Which of 11 crystals that contain aluminium has a band gap of 0.348 eV, within 0.060 eV? To answer this, the band gap is calculated for one candidate at a time with PBEsol+D3(BJ) in GPAW. The geometries come from an earlier relaxation with PBE.

The table below gives the mean atomic mass of each candidate, which is available in advance.

```
candidate,mean atomic mass (u)
AlGa5P6 (Cm),46.79
GaAlN2 (P-4m2),31.18
AlGaIn2Sb2As2 (Pm),89.96
AlGa2In2Sb5 (Imm2),100.49
BaAl2PbO6 (R32),49.45
AlIn3As4 (Pmm2),83.89
AlCuSe2 (I-42d),62.12
AlGa2BSb4 (Pm),83.03
Al2SbAs (R3m),62.66
Al4Sb2AsP (Pm),57.17
Al3GaB2P6 (Cm),29.84
```

Previous results show a trend within crystals that contain aluminium: a higher mean atomic mass mostly goes with a smaller band gap. The search uses this to choose.

The search starts with AlGa2In2Sb5, whose band gap is found to be 0.000 eV.

The value is below the target. Moving to a lower mean atomic mass, the search turns to AlGaIn2Sb2As2 (89.96 u), which gives 0.000 eV.

A lower mean atomic mass is needed after this low result, and AlIn3As4, at 83.89 u, is calculated next, giving 0.000 eV.

This is too low, so a crystal with a lower mean atomic mass comes next: AlGa2BSb4, whose mean atomic mass is 83.03 u. It gives 0.000 eV.

Since the result falls short of the target, the next candidate is Al2SbAs, with a lower mean atomic mass of 62.66 u. Its result is 0.324 eV.

That crystal meets the target of 0.348 eV, and the search stops here.